Using PBE+D3(BJ) in VASP 6.6.1, I calculate the minimum direct gap of 13 crystals that contain germanium one at a time until one gives 2.288 eV within 0.100 eV. The crystal structures had been relaxed with PBEsol before these calculations.

I already have the mean atomic mass for every candidate, as listed here.

| candidate | structure | mean atomic mass (u) |
|---|---|---|
| SiGeO4 | Pmn2_1 | 27.45 |
| RbGeI2Br | Cm | 98.36 |
| Ge3N4 | P31c | 39.13 |
| Ge2SiN4 | R3m | 32.77 |
| GeO2 | Fd-3m | 34.88 |
| SiGeN2O | P2_1 | 28.95 |
| SiGe9 | R3m | 68.18 |
| MgGeO3 | C2/c | 28.99 |
| SiGe5N8 | I-4 | 35.95 |
| GeO2 | P6_222 | 34.88 |
| GeO2 | C222_1 | 34.88 |
| MgGeO3 | Cmcm | 28.99 |
| Si3GeO8 | C2 | 23.74 |

Among crystals that contain germanium, those with a higher mean atomic mass have mostly shown a smaller minimum direct gap in earlier results. I relied on this when selecting candidates. GeO2 (P6_222) comes first, and its minimum direct gap is 3.285 eV. The result is too high. I move to a higher mean atomic mass and try Ge3N4 (39.13 u), which gives 2.322 eV. With this result, the search is complete. This is the crystal I was after.